A target minimum direct gap among crystals of space group P4/mmm

A minimum direct gap of 4.342 eV, to within 0.080 eV, is wanted from among 10 crystals of space group P4/mmm. The minimum direct gap is worked out in VASP with LAK, one crystal at a time. Earlier calculations give the formation energy of each candidate, as listed below.

| candidate | formation energy (eV/atom) |
|---|---|
| SrTi2PbO6 | -3.081 |
| NaLaHf2O6 | -3.634 |
| SrCaZr2O6 | -3.532 |
| NaLaTi2O6 | -3.413 |
| ZrTiPb2O6 | -2.715 |
| NaLaSn2O6 | -2.419 |
| InAlN2 | -0.329 |
| BaSrHf2O6 | -3.752 |
| NaLaZr2O6 | -3.513 |
| BaHf2PbO6 | -3.345 |

For crystals of space group P4/mmm, earlier results link a higher formation energy with a smaller minimum direct gap in most cases. That trend steers the choice of candidate.

1. For NaLaSn2O6, the first candidate, the minimum direct gap is 3.321 eV.
2. Too low. The next candidate should have a lower formation energy, so SrCaZr2O6 (-3.532 eV/atom) is tried. It gives 4.370 eV.

This is the crystal that was looked for, so the search ends here.